At what share of Ni replaced by Zn does MnNi6Pd (P4/mmm) reach a lattice parameter c of 7.146 Å, to within 0.004 Å? Calculations with PET-OMat-S in UPET answer this. The set of possible runs is fixed: 0, 4.17, 8.33 and 16.67 %.

We start at 8.33 %, which gives 7.208 Å.

This is above the target. With only one point, the direction is not yet clear, so we try 16.67 % next, which gives 7.146 Å. This meets the target of 7.146 Å within the tolerance, so no further runs are needed.